## Which biaxial strain in the (100) plane gives Al4GaSb5 (Cm) the strain normal to the plane we want

For Al4GaSb5 (Cm), I searched for the biaxial strain in the (100) plane that gives a strain normal to the plane of 1.73 %, within 0.20 %. The runs used PET-OMat-S in UPET. At the moment the only settings I can compute are -2.4, -1.2, +1.2 and +2.4 %.

I started at -1.2 %. That gives 0.81 %. The current value is too low. The relevant fact here is that a crystal that is stretched in a plane usually gets thinner across it. Following it, the next setting is -2.4 %. That run gives 1.63 %. That is close enough to the target of 1.73 %, and I stopped there.